### The lattice parameter a of CdS (wurtzite) as a function of pressure, and where it hits the target

The aim is to find the pressure at which CdS (wurtzite) has a lattice parameter a of 4.12 Å, to within 0.01 Å. The runs use PBE+D4 in VASP. The settings available for the runs are 0, 1, 2 and 4 GPa, and no others.

First setting: 2 GPa. Result: 4.10 Å.

The current value is too low. From physics, pressure usually shortens the lattice parameters. That points us to 1 GPa, and the run gives 4.12 Å.

This is within the tolerance, so the search ends here.